This page tracks a search through 9 crystals that contain cobalt for a density of states near the Fermi level of 1.096 states/eV per atom within 0.040 states/eV per atom, with each candidate calculated separately in GPAW at the PBE level. Below is the mean nearest-neighbour distance of every candidate as obtained in earlier calculations.

| candidate | structure | mean nearest-neighbour distance (Å) |
|---|---|---|
| TiCrCo4 | F-43m | 2.474 |
| TiAlCoCu | Pmmm | 2.530 |
| CoRu | Cmmm | 2.548 |
| TiCoNiSi6 | P3m1 | 2.341 |
| HfCo2Si2 | I4/mmm | 2.373 |
| CoPdPt | P3m1 | 2.624 |
| CoCuRePb | F-43m | 2.710 |
| LaCo2As2 | I4/mmm | 2.525 |
| Al3FeCo4 | Im-3m | 2.472 |

Since earlier results for crystals that contain cobalt show that those with a larger mean nearest-neighbour distance mostly have a higher density of states near the Fermi level, we let the mean nearest-neighbour distance guide which candidate comes next.

A first calculation for TiCoNiSi6 gives a density of states near the Fermi level of 0.267 states/eV per atom.

Below target. The next choice is TiAlCoCu, with a larger mean nearest-neighbour distance of 2.530 Å. Its result is 0.801 states/eV per atom.

The linear estimate from the last two results is a mean nearest-neighbour distance of about 2.634 Å, so we take CoPdPt, whose mean nearest-neighbour distance of 2.624 Å is nearest among those left. It gives 1.101 states/eV per atom.

With this result the search is complete, as this crystal is the one we set out to find.